Finding the strain along [111] under uniaxial stress that gives FeNi3 (Cu3Au type) a chosen mean nearest-neighbour distance

Runs with PBE in VASP 6.6.1 are used to find the strain along [111] under uniaxial stress that brings the mean nearest-neighbour distance of FeNi3 (Cu3Au type) to 2.5014 Å, within 0.0004 Å. Calculations are available only at 0, +0.5, +1 and +1.5 %.

The search starts at 0 %, which gives 2.5041 Å. At the first setting, which lies at one end of those available, the value is too high. It follows that the next candidate is +0.5 %. This run gives 2.5013 Å. The search therefore ends, since the result is within the tolerance.